Screening crystals of four elements for a given effective hole mass

This search runs through 12 crystals of four elements one at a time, calculating the effective hole mass with PBEsol in the unnamed plane-wave code, until one gives 0.59 mₑ within 0.10 mₑ.

Earlier calculations give the band gap of each candidate:

```
candidate	structure	band gap (eV)
Ti2SnPbO6	P4/mmm	1.2
Mg2Cd2Se3S	Cm	1.4
Ge3TeSeS	P3m1	0.4
AlAgSiSe4	I-4	1.8
LuScTa2O8	Cm	3.7
Mg2GaIn3O8	R-3m	2.0
ZnCd3Te2Se2	Cmm2	0.5
CsKAs2F12	P-1	5.4
ZrHf2Si3N8	P1	2.6
Zr2Si3GeO12	P2	4.3
Zr2ZnPbS6	Pmm2	1.3
Cs4CdAsP	R3m	0.7
```

The choice of the next candidate follows a trend from earlier results for crystals of four elements: where the band gap is larger, the effective hole mass is mostly larger as well.

The search starts with ZrHf2Si3N8, which gives 1.57 mₑ. The result exceeds the target. Next comes AlAgSiSe4, whose band gap is smaller at 1.8 eV. Result: 0.97 mₑ. The last two results define a straight line that reaches the target at a band gap of about 1.3 eV. The next candidate, Zr2ZnPbS6 (1.3 eV), gives 0.74 mₑ. Linear estimate from the last two results: a band gap of about 1.0 eV. The closest remaining candidate is Ti2SnPbO6, at 1.2 eV. Result: 0.39 mₑ. Outcome: no crystal found. Taken together, the results and the search rule put the expected band gap between 1.2 eV and 1.3 eV. None of the candidates not yet computed falls in this interval. Closest value obtained: 0.74 mₑ, for Zr2ZnPbS6.